## Screening crystals that contain nitrogen for density

Among 11 crystals that contain nitrogen, the one sought has a density of 5.4 g/cm³, allowing 0.3 g/cm³. Its density is obtained candidate by candidate with r2SCAN+D3(BJ)+SOC in the unnamed code.

For every candidate the mean atomic mass is already available:

<table>
<tr><th>candidate</th><th>structure</th><th>mean atomic mass (u)</th></tr>
<tr><td>LuZrN2</td><td>R-3m</td><td>73.6</td></tr>
<tr><td>Ti2VMoN2</td><td>Imm2</td><td>45.1</td></tr>
<tr><td>ZnBeGe2N4</td><td>I-4</td><td>34.5</td></tr>
<tr><td>TaN</td><td>NiAs type</td><td>97.5</td></tr>
<tr><td>LaZrN2</td><td>R-3m</td><td>64.5</td></tr>
<tr><td>TiMoN2</td><td>P-6m2</td><td>43.0</td></tr>
<tr><td>Sn3N4</td><td>Fd-3m</td><td>58.9</td></tr>
<tr><td>HfMoN2</td><td>P-6m2</td><td>75.6</td></tr>
<tr><td>Ta5Nb3N8</td><td>Amm2</td><td>81.0</td></tr>
<tr><td>TaNb7N8</td><td>P-6m2</td><td>59.0</td></tr>
<tr><td>HfTi2MoN4</td><td>Pmm2</td><td>53.3</td></tr>
</table>

The choice is guided by earlier results for crystals that contain nitrogen: those with a higher mean atomic mass mostly have a higher density.

Starting with Sn3N4 gives 7.5 g/cm³.

Since the result exceeds the target, Ti2VMoN2 follows, its mean atomic mass being lower at 45.1 u. The result is 6.4 g/cm³.

Too high a value calls for a lower mean atomic mass. The candidate TiMoN2, with 43.0 u, is calculated next and gives 7.4 g/cm³.

The rule of thumb fails for TiMoN2, whose result moved away from the target. The search continues with this in mind, as mean atomic mass is not all that matters. With the result too high, ZnBeGe2N4 is chosen for its lower mean atomic mass of 34.5 u. It returns 5.6 g/cm³.

That value meets the target of 5.4 g/cm³, so this crystal is the one looked for.